The question is which biaxial strain in the (001) plane brings the density of TiNbN2 (C2/m) to 6.940 g/cm³, within 0.010 g/cm³. Each run uses MACE-MPA-0 in MACE 0.3.16. Only the settings -3, -2, -1 and 0 % are available for runs.

At 0 %, the result is 6.870 g/cm³. The value so far is too low. Since stretching a crystal usually lowers its density, the next run uses -2 %, which gives 7.005 g/cm³.

The last two runs, joined by a straight line, point to about -1.0 %. -1 % is the closest available and gives 6.935 g/cm³. This is within tolerance of the target, 6.940 g/cm³, and the search ends after three runs.